Which of 11 films with (100) faces has an ionisation energy of 7.658 eV, within 0.100 eV? I calculate the ionisation energy with PBEsol in Quantum ESPRESSO, one candidate at a time. The table gives the mean nearest-neighbour distance of each candidate, taken from earlier calculations.

| candidate | crystal structure | film | mean nearest-neighbour distance (Å) |
|---|---|---|---|
| NaN3(100) | C2/m | 8.9 Å | 1.496 |
| NbCoO4(100) | C2/m | 5.8 Å | 1.893 |
| La2AlGaO6(100) | I4/m | 8.1 Å | 1.973 |
| BaLiGaP2(100) | I-4m2 | 7.9 Å | 2.490 |
| GaInAs2(100) | Pmn2_1 | 6.2 Å | 2.494 |
| GeO2(100) | rutile | 4.4 Å | 1.822 |
| NbGaO4(100) | C2/m | 17.9 Å | 1.890 |
| ZrTiO4(100) | C2/m | 6.1 Å | 1.893 |
| HfNbNO3(100) | P2_1 | 14.9 Å | 1.992 |
| LaTeF(100) | P4/nmm | 10.6 Å | 2.652 |
| Hf4P4C(100) | I4/mmm | 4.5 Å | 2.352 |

I chose candidates with this in mind: among films with (100) faces, earlier results show that the ionisation energy is mostly lower where the mean nearest-neighbour distance is larger.

The first candidate is HfNbNO3(100), with an ionisation energy of 7.023 eV.

Since the value is below the target, I choose GeO2(100), whose mean nearest-neighbour distance is smaller at 1.822 Å. Its result is 8.606 eV.

That is too high, so I take a crystal with a larger mean nearest-neighbour distance next: La2AlGaO6(100), with 1.973 Å. It gives 6.174 eV.

From a straight line through the last two points, the target should lie at a mean nearest-neighbour distance of about 1.881 Å. Among the remaining crystals, NbGaO4(100) at 1.890 Å is closest. It gives 7.721 eV.

It matches the target of 7.658 eV, so the search ends with this crystal.